## Search for a target bulk modulus among crystals of space group Cm

The aim is to find which of 13 crystals of space group Cm has a bulk modulus of 52.0 GPa, within 6.0 GPa. The bulk modulus is calculated for one candidate at a time with PET-OMAD-S in UPET.

The candidates and their mean nearest-neighbour distances, taken from earlier calculations, are as follows.

```
candidate,mean nearest-neighbour distance (Å)
Zn2Cd3HgTe6,2.71
MgZn3Hg2S6,2.38
Al5GaIn2As6N2,2.21
Sc3AlInN5,2.16
TaNbAs2,2.60
Sc3AlGaN5,2.12
Ca2MgCd3Sb4,2.92
AlIn2AsP2,2.46
Al3Ga3As2N4,2.02
MgZn3Hg2Se6,2.50
Ti5SeS3,2.45
SiGe9,2.43
AlGa3Te2S4,2.34
```

Among crystals of space group Cm, earlier calculations indicate that those with a larger mean nearest-neighbour distance generally have a lower bulk modulus, and the selection was made on this basis.

For the first candidate, AlIn2AsP2, the bulk modulus comes out as 65.2 GPa. The result lies above the target, so MgZn3Hg2Se6, whose mean nearest-neighbour distance is larger at 2.50 Å, is calculated next. It yields 54.2 GPa. Its value lies within the tolerance, and it is thus the crystal sought.